# Finding the biaxial strain in the (001) plane that gives TiNbSn2O6 (I4mm) a chosen density of states near the Fermi level

Task: find the biaxial strain in the (001) plane that brings the density of states near the Fermi level of TiNbSn2O6 (I4mm) to 0.240 states/eV per atom. The result may deviate by 0.004 states/eV per atom. We compute with PBEsol in GPAW. We can run the calculation at -1.5, 0, +1.5 and +3 %, and at no other setting.

A run at 0 % comes first. It returns 0.250 states/eV per atom. The value is too high. With one run, the direction is unclear. We add a run at +3 %, with result 0.326 states/eV per atom. Wrong direction. The next run is at -1.5 %, on the other side. It returns 0.239 states/eV per atom. The result is close enough to 0.240 states/eV per atom. No further run is needed.